### Selection of a crystal of prescribed effective electron mass from crystals of three elements

For 13 crystals of three elements, the effective electron mass is computed candidate by candidate with r2SCAN in VASP until one reaches 0.369 mₑ within 0.030 mₑ. Crystal structures were relaxed beforehand with PBE.

Earlier calculations give the band gap of each candidate:

\begin{tabular}{lr}
\hline
candidate & band gap (eV) \\
\hline
MgZn3O4 (P3m1) & 1.5 \\
SiSn3S8 (C2) & 2.5 \\
Cd8TeSe7 (P3m1) & 0.9 \\
K5LiF6 (P-3m1) & 6.6 \\
MgSbF5 (P2\_1/c) & 4.6 \\
Cs4BaBr6 (R-3c) & 4.9 \\
NbGaO4 (Cmmm) & 2.0 \\
MgBeO2 (Cm) & 5.0 \\
Sc5In3N8 (Pmm2) & 1.3 \\
Si3SnS8 (C2) & 2.6 \\
Si4GeSn (Imm2) & 0.5 \\
B3PN2 (Imm2) & 1.0 \\
LaScO3 (P3m1) & 3.9 \\
\hline
\end{tabular}

For crystals of three elements, a larger effective electron mass is mostly found together with a larger band gap, according to earlier results. Candidates are chosen accordingly.

The first calculation, for MgBeO2, yields 0.432 mₑ.

The next candidate, MgSbF5, has a smaller band gap of 4.6 eV, chosen because the last result was too high. Its result is 0.922 mₑ.

The value for MgSbF5 does not follow the expected dependence on band gap. The search proceeds with the remaining candidates. The next candidate, Si4GeSn, has a smaller band gap of 0.5 eV, chosen because the last result was too high. Its result is 0.278 mₑ.

A linear estimate in band gap gives about 1.1 eV. The best match left is B3PN2 (1.0 eV), with 0.331 mₑ.

Assuming a straight line through the last two results, the target lies at a band gap of about 1.4 eV. Sc5In3N8 (1.3 eV) is closest and yields 0.380 mₑ.

This crystal is therefore identified as the one sought, and no further candidates are examined.